At which pressure does the lattice parameter b of NiCu7 (Cmmm) reach 6.9751 Å, within 0.0100 Å? PBE calculations in VASP 6.6.1 answer this. The answer is limited to the computed settings, which are 0, 4, 8, 12 and 16 GPa.

Starting at 0 GPa, the run gives 7.1858 Å. The last result is too high. As pressure usually shortens the lattice parameters, the next candidate is 4 GPa, whose run gives 7.1240 Å. By linear estimate from the last two runs, the target lies near 13.6 GPa. The run at 12 GPa, the closest setting available, gives 7.0211 Å. A straight line through the last two runs reaches the target at about 15.6 GPa. The nearest available setting, 16 GPa, gives 6.9770 Å. This satisfies the tolerance. No more settings are tried.